**Ti5C2N3 (C2/m): adjusting biaxial strain in the (001) plane to reach a set density**

Task: find the biaxial strain in the (001) plane at which the density of Ti5C2N3 (C2/m) reaches 5.227 g/cm³, within 0.006 g/cm³. Calculations with PBEsol in GPAW 26.7.0 answer this. Runs are possible only at 0, +0.5, +1 and +1.5 %.

A first calculation at 0 % returns 5.303 g/cm³. So far the result is too high, and stretching a crystal usually lowers its density. That points to +0.5 %, which gives 5.264 g/cm³. From the last two runs, a linear estimate gives roughly +0.97 %. +1 % is the nearest setting on offer, and it yields 5.224 g/cm³. This lies within the tolerance. Done in three runs.

The table gives every run, in order of execution.

| strain (%) | density (g/cm³) |
|---|---|
| 0 | 5.303 |
| 0.5 | 5.264 |
| 1 | 5.224 |